On the pressure required for a given density of Zr3NbO8 (R-3m)

The question considered here is which pressure gives Zr3NbO8 (R-3m) a density of 6.56 g/cm³, to within 0.01 g/cm³. It is answered with PBEsol calculations carried out in VASP. The set of settings at which calculations were possible is limited to 0, 2.5, 5 and 7.5 GPa.

The search begins at 7.5 GPa, where the value obtained is 6.60 g/cm³. The search has so far produced a value that is too high. As pressure raises the density, the next run is made at 2.5 GPa, which returns 6.48 g/cm³. On a linear estimate from the last two points, the target should be reached at roughly 5.8 GPa. At 5 GPa, the nearest setting available, the calculation gives 6.54 g/cm³. No available setting meets the target. The target of 6.56 g/cm³ lies between the results for the neighbouring settings 5 GPa and 7.5 GPa, yet neither result falls within the tolerance. The closer of the two is 5 GPa, with 6.54 g/cm³. Linear interpolation between them reaches the target at approximately 5.8 GPa.